Calculations with PBEsol in VASP 6.6.1 are used to find out which share of Zn replaced by Hg brings the lattice parameter a of ZnCd3S4 (Cm) to 15.28 Å, to within 0.02 Å. Calculations can only be carried out at the following settings: 0, 33.3, 66.7 and 100 %.

A first run is made at 66.7 %, and it gives 15.16 Å.

This is lower than the target. To see which direction helps, a second run is made at 33.3 %, with a result of 15.05 Å.

This moved away from the target, so the next run goes in the other direction, to 100 %. This gives 15.27 Å.

This result is close enough to the target of 15.28 Å, and the search stops after three runs.